Calculations with PBEsol (VASP 6.6.1) are used to find the strain along [0001] under uniaxial stress that brings the mean nearest-neighbour distance of Ti (hcp) to 2.8716 Å, within 0.0020 Å. Calculations are available only at the following settings: 0, +0.75, +1.5 and +2.25 %.

The first setting, +0.75 %, yields 2.8477 Å.

It is known that stretching a crystal usually moves its atoms apart. As the value so far is too low, the search moves to +2.25 %, which gives 2.8714 Å.

This lies within the tolerance, and the search ends.